Worked exercise: setting the minimum optical phonon frequency of MgHgTe2 (I-42d) through the pressure

We wanted to find the pressure at which the minimum optical phonon frequency of MgHgTe2 (I-42d) came to 17.6 cm⁻¹, within 0.4 cm⁻¹, and answered this with r2SCAN calculations in VASP. Calculations were limited to the settings 0, 1, 2 and 3 GPa.

The first run, at 0 GPa, gave 25.6 cm⁻¹.

With the first run at the end of the available range and its result too high, every remaining candidate lay on one side. We took 1 GPa next and obtained 23.5 cm⁻¹.

From the last two runs, a linear estimate put the target at about 3.8 GPa. The nearest setting we could use was 3 GPa. It gave 17.4 cm⁻¹.

This fell within the tolerance, so the search was complete after three runs.

The table below lists every run described above, in the order in which it was carried out.

| pressure (GPa) | min. optical phonon at Γ (cm⁻¹) |
|---|---|
| 0 | 25.6 |
| 1 | 23.5 |
| 3 | 17.4 |